The aim is to find, among 10 crystals of the WC type, one whose Fermi velocity comes to 5.68 ×10⁵ m/s, within 0.20 ×10⁵ m/s. I ran LDA in Quantum ESPRESSO 7.5 for one candidate at a time. Before these calculations, the crystal structures were relaxed with PBE. I already had the mean atomic mass of each candidate. The list follows.

| candidate | mean atomic mass (u) |
|---|---|
| TaAl | 103.97 |
| TiIn | 81.34 |
| HfAl | 102.74 |
| TiAl | 37.42 |
| AlW | 105.41 |
| MoN | 54.98 |
| MoC | 53.98 |
| WN | 98.92 |
| CuAu | 130.26 |
| NbAl | 59.94 |

I chose candidates using a trend from earlier results for crystals of the WC type. Within this group, a higher mean atomic mass is mostly accompanied by a higher Fermi velocity.

I started with HfAl, whose Fermi velocity came out as 3.73 ×10⁵ m/s.

Too low. I picked CuAu next, with a higher mean atomic mass of 130.26 u, and obtained 11.01 ×10⁵ m/s.

Following a straight line through the last two results leads to a mean atomic mass of about 110.11 u. I ran AlW, the nearest remaining candidate at 105.41 u, and obtained 6.22 ×10⁵ m/s.

From a linear estimate through the last two results, the target lies near a mean atomic mass of 102.61 u. The closest remaining candidate is TaAl, at 103.97 u. It gave 5.64 ×10⁵ m/s.

That matches the target of 5.68 ×10⁵ m/s within the tolerance, which makes this crystal the one sought. The search took four runs.